**Screening crystals that contain selenium for a target band gap**

We look for a crystal among 14 crystals that contain selenium whose band gap is 0.403 eV, to within 0.080 eV. Each candidate is calculated in turn with r2SCAN, using VASP. Earlier calculations provide the formation energy for every candidate, as summarised below.

```
candidate	formation energy (eV/atom)
TlCuSe2 (P-4m2)	-0.299
Pb4TeSeS2 (I-4m2)	-0.592
Ge6Te5Se (Cm)	-0.052
SnPbSeS (P4/mmm)	-0.528
W5Se8 (C2/m)	-0.310
MgPbSe2 (P6_3mc)	-0.925
NaLiSe2 (P-3m1)	-0.991
Mg3Zn5CdSe9 (P31m)	-1.030
Cu3AsSe4 (Pc)	-0.154
Zn6Te4SeS (P3)	-0.645
CdHg4Te4Se (R-3m)	-0.115
Sr3SeS2 (P-3m1)	-2.432
Cd2SeS (P-6m2)	-0.629
Lu2GaInSe6 (P-3m1)	-1.044
```

In earlier results for crystals that contain selenium, crystals with a higher formation energy were mostly found to have a smaller band gap. This is taken into account when selecting the next candidate. Starting with MgPbSe2, we obtain a band gap of 1.531 eV. That is above the target, so we choose Cu3AsSe4, whose formation energy of -0.154 eV/atom is higher. It gives 0.000 eV. A straight line through the last two results places the target at a formation energy of about -0.357 eV/atom. The closest remaining candidate is W5Se8 (-0.310 eV/atom), which gives 0.000 eV. To bring the value up, we go to a lower formation energy. The candidate Pb4TeSeS2, at -0.592 eV/atom, gives 0.430 eV. This is the crystal that was looked for, so the search ends here.